Aim: find the share of C replaced by N at which the lattice parameter c of TaC (WC type) reaches 5.1337 Å, within 0.0100 Å. Calculations with PET-MAD-S 1.6 in UPET answer this. Only the settings 0, 25, 50, 75 and 100 % can be computed.

At 0 %, the first run gives 5.2922 Å. The first run used a setting at one end of the range. Its value was too high. Only settings on one side remain. The next run uses 50 %. It gives 5.1822 Å. From the last two runs, a straight line puts the target at about 72 %. At 75 %, the closest setting, the run gives 5.1304 Å. This lies within the tolerance. The search is complete after three runs.